A screen of crystals of space group Fm-3m for a given effective electron mass

The question here is which of the 9 crystals of space group Fm-3m comes to an effective electron mass of 0.635 mₑ, to within 0.006 mₑ. Calculations are done one candidate at a time, with PBEsol in VASP. Values of minimum direct gap from earlier calculations are listed for every candidate below.

```
candidate,minimum direct gap (eV)
MgZnTl2H6,0.8
RbPb2IO6,2.0
Cs2TlBiCl6,1.8
HfSnPb2O6,2.5
Na6I3N,0.7
Mg2ZrHfO6,0.8
K3SbCl6,3.3
CaSn2PbO6,1.5
Li3Sb,2.5
```

Among crystals of space group Fm-3m, a larger minimum direct gap has mostly gone with a larger effective electron mass in earlier results. The search used this as a guide. Starting with Mg2ZrHfO6, the calculated effective electron mass is 0.237 mₑ. The value is below the target, so K3SbCl6 is chosen for its larger minimum direct gap of 3.3 eV. Its result is 0.632 mₑ. That matches 0.635 mₑ closely enough, so the search stops after two runs.